### Finding the biaxial strain in the (0001) plane that gives KNaI2 (R-3m) the wanted strain normal to the plane

Here we search for the biaxial strain in the (0001) plane at which the strain normal to the plane of KNaI2 (R-3m) equals 3.16 % to within 0.30 %, using PBEsol in GPAW. Calculations are only available at the following settings: -3, -1.5, +1.5 and +3 %.

To begin with, we calculate at +3 % and get −3.10 %.

So far the result is too low. We know that a crystal that is stretched in a plane usually gets thinner across it, and that points the search toward −1.5 %. The run with −1.5 % gave 1.50 %.

From a straight line through the two latest points, the target should lie near −3.1 %. At −3 %, the nearest available setting, we get 2.99 %.

That is inside the tolerance for a target of 3.16 %, so we stop after three runs.